Among crystals of two elements, a crystal with the right density

One of 12 crystals of two elements is wanted with a density of 2.887 g/cm³, within 0.400 g/cm³. Candidates are calculated one at a time with r2SCAN, using VASP. The following table gives the known mean atomic mass for every candidate.

```
candidate,structure,mean atomic mass (u)
Na2S,P6_3/mmc,26.01
ScS,rock salt,38.51
Si5Ge,I-4m2,35.51
NbB2,P6/mmm,38.18
Sc5Ge3,P6_3/mcm,55.33
Si7Ge,P-4m2,33.65
Y3Pd4,R-3,98.91
Ti3Sb,P6_3/mmc,66.34
Si3Ge2,C2/m,45.90
AgRu,WC type,104.47
HfMo,Cmmm,137.22
HfCo,CsCl type,118.71
```

For crystals of two elements, previous calculations show that those with a higher mean atomic mass usually also have a higher density, and the search makes use of this trend.

The search starts with ScS, which gives 3.601 g/cm³.

Since the value is above the target, the search moves to a crystal with a lower mean atomic mass, namely Si7Ge (33.65 u), which gives 2.739 g/cm³.

That is within the tolerance, so this crystal is the one the search was looking for, found after two runs.